We sought, among 10 crystals of space group Cm that contain oxygen, a crystal with an effective electron mass of 2.339 mₑ to within 0.040 mₑ. Candidates were calculated one after another with rSCAN using VASP. All structures used here were relaxed beforehand with r2SCAN. The minimum direct gap of each candidate, known from earlier calculations, is listed in the following table.

| candidate | minimum direct gap (eV) |
|---|---|
| Ba2SrTi3O9 | 2.78 |
| Mg2Zn3CdO6 | 1.68 |
| HfGa4Si2GeO14 | 3.57 |
| HfAl4Si2GeO14 | 4.68 |
| LuNb2AlO8 | 3.73 |
| MgZnSi2O6 | 2.44 |
| HfIn4Si2GeO14 | 3.12 |
| ZrSi2GeO8 | 4.81 |
| Sc4HfSi2GeO14 | 4.99 |
| ScNb2AlO8 | 4.04 |

Among crystals of space group Cm that contain oxygen, a larger minimum direct gap has mostly been found together with a larger effective electron mass in earlier results, and the selection of candidates was guided accordingly.

The first candidate, HfIn4Si2GeO14, gives an effective electron mass of 0.357 mₑ. With the value below the target, the search moved to Sc4HfSi2GeO14, a crystal with a larger minimum direct gap (4.99 eV), which gives 2.360 mₑ. This crystal thus satisfies the target of 2.339 mₑ within the tolerance and is the one sought.